Candidates: 13 crystals of space group Pmm2. The mean nearest-neighbour distance of each is calculated in turn with PBE in the unnamed code until one reaches 2.60 Å within 0.03 Å.

For guidance, the already known mean atomic mass of the candidates is tabulated below.

```
candidate    mean atomic mass (u)
CoNiGe2                     65.72
Ni3Ru3P4                    60.32
Zr2HfGeSe8                  88.78
ZnCoPdPt                   106.45
Ba5SrGaBiO2                108.50
LiZrNbAu                    97.01
Mg2Cd4PdPt                  99.97
In3Cu2Au2Sn                123.03
NbWCN                       75.69
HfSi3O8                     32.56
AlGaPN                      35.42
MnCo2Ni                     57.87
Fe3Co5                      57.78
```

Guide for crystals of space group Pmm2: a higher mean atomic mass mostly means a larger mean nearest-neighbour distance, according to earlier results.

ZnCoPdPt is calculated first. Its mean nearest-neighbour distance is 2.65 Å. To bring the value down, a crystal with a lower mean atomic mass is taken: Mg2Cd4PdPt, at 99.97 u. Its result is 2.86 Å. Contrary to expectation, the result for Mg2Cd4PdPt moved away from the target. This shows that the mean atomic mass does not account for everything. The search continues from here. To bring the value down, a crystal with a lower mean atomic mass is taken: CoNiGe2, at 65.72 u. Its result is 2.40 Å. From a straight line through the two latest results, the target corresponds to a mean atomic mass of about 80.61 u. The next candidate is NbWCN, at 75.69 u, with a result of 2.21 Å. The value for NbWCN is further from the target than before, which the rule of thumb does not predict. Other factors besides the mean atomic mass apply, and the search proceeds. To raise the value, a crystal with a higher mean atomic mass is taken: LiZrNbAu, at 97.01 u. Its result is 2.70 Å. By a linear estimate from the last two results, the target lies at a mean atomic mass near 92.66 u. Zr2HfGeSe8, at 88.78 u, is the closest remaining candidate and gives 2.59 Å. This crystal meets the target of 2.60 Å within tolerance. The search ends after six runs.